**A target static permittivity among crystals that contain scandium**

Which of 14 crystals that contain scandium has a static permittivity of 10, within 2? We calculate the static permittivity for one candidate at a time with r2SCAN in the unnamed plane-wave code. Earlier calculations give the minimum direct gap for every candidate. These values are collected in the following table.

| candidate | minimum direct gap (eV) |
|---|---|
| Sc3Al5N8 (Pm) | 3.984 |
| ScAlSb2O6 (R3m) | 3.766 |
| YScV2O8 (I-4) | 2.936 |
| ScInO3 (P6_3/mmc) | 2.956 |
| YSc2AlN4 (R3m) | 1.750 |
| Y2ScInN4 (Cm) | 1.711 |
| ScInO3 (Cm) | 3.158 |
| YSc3GaN5 (R3m) | 1.613 |
| YScIn2N4 (R-3m) | 2.383 |
| YSc2GaN4 (R3m) | 1.849 |
| Sr2ScNbO6 (Fm-3m) | 3.273 |
| Sc2TaNbO8 (P2) | 4.186 |
| Sc2NbSbO8 (Cm) | 4.161 |
| Sc2Si2O7 (P2_1/m) | 5.140 |

The search is guided by earlier results for crystals that contain scandium: where the minimum direct gap is larger, the static permittivity is mostly lower.

Starting with YScIn2N4, we get 42. Since the value is above the target, the next choice is ScAlSb2O6, whose minimum direct gap is larger at 3.766 eV. The result is 13. The last two results, joined by a straight line, point to a minimum direct gap near 3.909 eV. Running Sc3Al5N8, whose minimum direct gap of 3.984 eV is the nearest among those left, gives 10. The result for Sc3Al5N8 is 10. This meets the target, and the search is complete.